We search 12 films that contain silver for a surface energy of 0.771 J/m², within 0.020 J/m². One candidate is calculated at a time, with EAM in LAMMPS 22 Jul 2025.

Earlier calculations give the mean nearest-neighbour distance of every candidate. The values are listed below.

| candidate | crystal structure | film | mean nearest-neighbour distance (Å) |
|---|---|---|---|
| NiCu2Ag(100) | I-4m2 | 7.4 Å | 2.573 |
| TaAg3(111) | Cu3Au type | 7.2 Å | 2.814 |
| AlCuAg(11-20) | R3m | 4.3 Å | 2.604 |
| Ag3Au(11-20) | R-3m | 5.7 Å | 2.761 |
| TiAgPd2(100) | Pmmn | 9.2 Å | 2.775 |
| Ag2Au(0001) | CdI2 type | 7.2 Å | 2.845 |
| CoCuAg2(010) | C2/m | 5.4 Å | 2.558 |
| AgAu3(010) | C2/m | 4.3 Å | 2.672 |
| AgPt(11-20) | WC type | 7.0 Å | 2.637 |
| AgAu(101) | P4/mmm | 7.0 Å | 2.776 |
| NiAg3(111) | Cu3Au type | 6.9 Å | 2.745 |
| Al2CuAg(11-20) | R3m | 4.3 Å | 2.655 |

The search relies on a rule for films that contain silver. From earlier results, those with a larger mean nearest-neighbour distance mostly show a lower surface energy. The search begins with NiCu2Ag(100), which gives 1.345 J/m². Too high. We pick a candidate with a larger mean nearest-neighbour distance, AgAu(101) (2.776 Å). The result is 0.952 J/m². This is too high. So a crystal with a larger mean nearest-neighbour distance is next: Ag2Au(0001), with 2.845 Å. It gives 0.782 J/m². This crystal meets the target of 0.771 J/m². The search ends here.